Calculations with GPAW, using GLLB-SC, are performed candidate by candidate in order to find which of 13 crystals that contain aluminium has a band gap of 5.016 eV, within 0.100 eV. All structures had been relaxed beforehand at the PBEsol level. For each candidate, the mean atomic mass is available beforehand, as shown below.

```
candidate   structure  mean atomic mass (u)
AlGaIn2As4         Cm                  78.3
AlGa3P4          Amm2                  45.0
YSc2AlN4           Cm                  32.7
AlCuGeSe4         I-4                  68.4
Al3SbP2         I-4m2                  44.1
Al2O3            C2/c                  20.4
Al2GaN3         P-3m1                  27.6
AlGa5P6            Cm                  46.8
AlGa5In2N8         Cm                  44.8
Al2GaInN4          Pm                  36.8
AlGa3P4         I-42m                  45.0
Al2GaAs3         P3m1                  58.1
Al2BN3          P-3m1                  17.8
```

In earlier results for crystals that contain aluminium, the mean atomic masses and band gaps have mostly moved in opposite directions, a higher mean atomic mass usually meaning a smaller band gap. The selection follows this pattern.

The first candidate is AlGa3P4 (I-42m), whose band gap comes out at 2.612 eV. The value lies below the target, and Al2O3, whose mean atomic mass of 20.4 u is lower, is tried next. The result is 8.371 eV. Of the candidates not yet calculated, YSc2AlN4, with a mean atomic mass of 32.7 u, lies nearest to the linear estimate of 34.7 u. It gives 1.877 eV. A linear estimate places the target at a mean atomic mass of about 26.8 u, and the remaining candidate nearest to it is Al2GaN3, whose mean atomic mass is 27.6 u. Its result is 4.963 eV. This is the crystal that was looked for, and no further candidates need be examined.